## Ag2BrCl (R-3m): biaxial strain in the (0001) plane needed for a given maximum zone-centre phonon frequency without LO shift

For Ag2BrCl (R-3m), the question is which biaxial strain in the (0001) plane gives a maximum zone-centre phonon frequency without LO shift of 146.3 cm⁻¹ within 0.4 cm⁻¹. Each run is a PBE calculation in VASP. Calculations are available only at -3, -1.5, 0, +1.5 and +3 %.

The search begins at 0 % with a result of 149.2 cm⁻¹. Above target, direction unknown: a run at -3 % gives 154.8 cm⁻¹. The last two results, joined by a straight line, point to about +1.6 %. At +1.5 %, the nearest setting, the result is 147.6 cm⁻¹. Drawing a straight line through the last two runs puts the target near +2.3 %. The closest available setting is +3 %, which gives 146.5 cm⁻¹. The result lies within the tolerance, and the search stops here.